### Finding a crystal with a set band gap among crystals of 5 elements

Which of these 8 crystals of 5 elements has a band gap of 0.336 eV, to within 0.060 eV? We work through them one at a time with PBEsol in VASP. The following table collects the mean nearest-neighbour distance of the candidates from earlier calculations.

| candidate | mean nearest-neighbour distance (Å) |
|---|---|
| BaAg2GeSeS3 (Cm) | 2.437 |
| Al4In4SbAs3P4 (Cm) | 2.453 |
| CsKSI3Br3 (R3m) | 2.831 |
| ZrSiGePbO8 (I-4) | 1.796 |
| ScInCu2W4O16 (C2) | 1.897 |
| CaLiNbPbO6 (F-43m) | 2.152 |
| TaNbWMoAs8 (Cm) | 2.569 |
| YAl2Ga2InN6 (P1) | 1.949 |

For crystals of 5 elements, earlier results show a band gap that is mostly smaller where the mean nearest-neighbour distance is larger. We let this guide which candidate to try.

The first candidate is TaNbWMoAs8. Its band gap comes out as 0.000 eV. That is too low, so next we take a crystal with a smaller mean nearest-neighbour distance: BaAg2GeSeS3, whose mean nearest-neighbour distance is 2.437 Å. It gives 0.322 eV. This is close enough to the target of 0.336 eV, and the search ends with this crystal after two runs.